We looked for the biaxial strain in the (0001) plane at which the strain normal to the plane of HfTa4C5 (R-3m) comes to 0.7 %, allowing a tolerance of 0.1 %. Each run used PBEsol in the unnamed plane-wave code. Calculations are available only at the following settings: -1, -0.5, +0.5 and +1 %.

At -0.5 %, the starting point, the result is 0.4 %.

The value so far is too low. Since a crystal that is stretched in a plane usually gets thinner across it, the next setting to try is -1 %, which gives 0.7 %. That meets the target within the tolerance, which ends the search after two runs.